This search looked for a crystal among 10 crystals of space group P3m1 whose net spin moment per atom was 0.314 μB to within 0.040 μB. Each candidate was calculated separately with PBE in GPAW.

The following values of volume per atom, one per candidate, came from earlier calculations.

```
candidate   volume per atom (Å³)
MnHgSeS                     26.4
NiPt                        13.6
Fe2NiCu                     11.7
LiCrAsI                     21.8
MnZnSeS                     22.9
CoNiCu2                     11.5
MnCd2NiS4                   22.4
NbCrW3N5                    10.1
Ti2TaCo8W                   12.3
BaSrMnSnO6                  15.2
```

Earlier results for crystals of space group P3m1 showed that those with a larger volume per atom mostly had a larger net spin moment per atom. This guided the choice of candidates.

The search began with MnCd2NiS4, whose net spin moment per atom came out as 0.791 μB.

To bring the value down toward the target, BaSrMnSnO6 was taken next for its smaller volume per atom of 15.2 Å³. The result was 0.300 μB.

With a result within the tolerance around the target of 0.314 μB, this crystal was taken as the match after two runs.